For ZnO (wurtzite), the question is which share of Zn replaced by Al gives a lattice parameter c of 5.319 Å, within 0.004 Å. Calculations with PBE, run in VASP 6.6.1, are used to answer it. The runs were limited to 0, 5.56, 12.5 and 25 %, and any answer has to be chosen from among these settings.

At 0 %, the starting point, the result is 5.306 Å. Run one used an extreme setting and fell short of the target. With only one direction left to try, 12.5 % came next and gave 5.322 Å. This meets the target within the tolerance, and the search stops after two runs. An interpolation between the runs puts the exact value of 5.319 Å at about 10.16 %.